r2SCAN calculations with GPAW locate the pressure giving LaFeAsO (P4/nmm) a mean nearest-neighbour distance of 2.314 Å (tolerance 0.003 Å). Calculations are available only at 0, 4, 8 and 16 GPa.

A first calculation at 0 GPa yields 2.343 Å. The current value is too high, and pressure usually brings the atoms closer together. The search therefore moves to 8 GPa, with 2.313 Å. The result lies within tolerance, so the search stops after two runs.